Crystals of space group I-42d: selection of a crystal with a given Debye temperature

Among 12 crystals of space group I-42d, a crystal with a Debye temperature of 433 K ± 6 K is sought. Candidates are calculated one after another using MACE 0.3.16 at the MACE-MPA-0 level.

For each candidate, the volume per atom has been obtained in earlier calculations. These values are listed here.

| candidate | volume per atom (Å³) |
|---|---|
| ZnCdSe2 | 26.8 |
| GeS2 | 25.3 |
| GaAgSe2 | 25.8 |
| SnO2 | 22.9 |
| CdGeAs2 | 26.3 |
| AlAgS2 | 21.8 |
| ZnCdTe2 | 33.1 |
| LiGaS2 | 20.6 |
| CdZnS2 | 23.0 |
| CdGeN2 | 13.5 |
| Cd2GeO4 | 15.1 |
| CdGeP2 | 23.2 |

Among crystals of space group I-42d, a larger volume per atom has mostly been found together with a lower Debye temperature in earlier results, and the search is guided accordingly.

Starting with CdGeAs2, a value of 214 K was obtained. As the last result is too low, CdGeN2, with a smaller volume per atom (13.5 Å³), was calculated next and gave 434 K. The result lies within the tolerance, and the crystal is taken as the one that was looked for.